### Setting the lattice parameter a of ZnO (rock salt) by variation of share of Zn replaced by Mg

Calculations (PBEsol, VASP) are used to find at which share of Zn replaced by Mg the lattice parameter a of ZnO (rock salt) equals 4.2200 Å, to within 0.0040 Å. Only the settings 0, 25, 50, 75 and 100 % are available for calculation.

The first run is made at 75 %. Result: 4.2281 Å. Above target. To learn the direction, 50 % is tried next: 4.2450 Å. The last step went the wrong way, so 100 %, on the other side, is tried next. It gives 4.2096 Å. Neither 75 % nor 100 % gives a result within the tolerance, although the target of 4.2200 Å lies between their results and no setting exists between the two. Closest result: 4.2281 Å, for 75 %. The target would be reached at about 86 % on a straight line between the two results.

The table below lists each run described above, in the sequence in which it was made.

| share replaced (%) | a (Å) |
|---|---|
| 75 | 4.2281 |
| 50 | 4.2450 |
| 100 | 4.2096 |